**The volume per atom of ZrTi2CrC4 (C2/m) as a function of biaxial strain in the (001) plane**

Our task is to find the biaxial strain in the (001) plane that brings the volume per atom of ZrTi2CrC4 (C2/m) to 10.297 Å³, within 0.010 Å³. Each trial is a calculation with PBEsol, run in VASP. Runs can only be made at -1, -0.5, 0, +0.5 and +1 %.

The search begins at -0.5 %, and this run gives 10.147 Å³.

Here the result is too low. Since stretching a crystal usually gives it more volume, we can tell where to look rather than guess. The next run uses +0.5 %, and it yields 10.291 Å³.

That value is near enough to the target, so we stop after two runs.